To find where the volume per atom of Sr (fcc) comes to 27.946 Å³, within 2.000 Å³, we vary the share of Sr replaced by Ag and calculate each setting with PBEsol in VASP. Only the settings 0, 25, 50, 75 and 100 % are available for calculation.

A first calculation at 75 % yields 22.047 Å³. The value falls short, but a single point gives no direction. A second run at 50 % yields 28.416 Å³. This one is within the tolerance, and the search finishes. To reach precisely 27.946 Å³, interpolation between the runs suggests a setting of about 51.8 %.